Goal: find the pressure at which the minimum direct gap of SrCaZrHfO6 (F-43m) reaches 4.100 eV, within 0.007 eV. Calculations with r2SCAN in GPAW 26.7.0 are used to answer this. Runs can be done at 0, 3, 6 and 12 GPa only.

Starting point 0 GPa yields 4.082 eV. With the starting run at the edge of the range and its value too low, all remaining candidates lie on one side. Result for 3 GPa: 4.119 eV. Closing this search with no hit. Best result is 4.082 eV from 0 GPa. The target, 4.100 eV, falls between the results for the adjacent settings 0 GPa and 3 GPa, and a straight line between them would reach it near 1.5 GPa.